### Controlling the volume per atom of Li3AlGa2O6 (C2/m) with the share of O replaced by S

The question here is at which share of O replaced by S the volume per atom of Li3AlGa2O6 (C2/m) comes to 8.5 Å³, to within 0.4 Å³. Calculations with WC in SIESTA are used to find it. The settings open to us are limited to 0, 16.7, 50, 83.3 and 100 %, so only these can be considered.

A first run at 83.3 % gives a value of 15.1 Å³. We are too high so far, but one point alone does not show the direction. A run at 100 % gives 16.3 Å³. The last step went the wrong way, so we try 16.7 %, on the other side. This gives 10.0 Å³. The direction was right, but the target is not yet reached. Going on to 0 %, we obtain 8.8 Å³. That lies close enough to the target of 8.5 Å³, and the search is complete after four runs.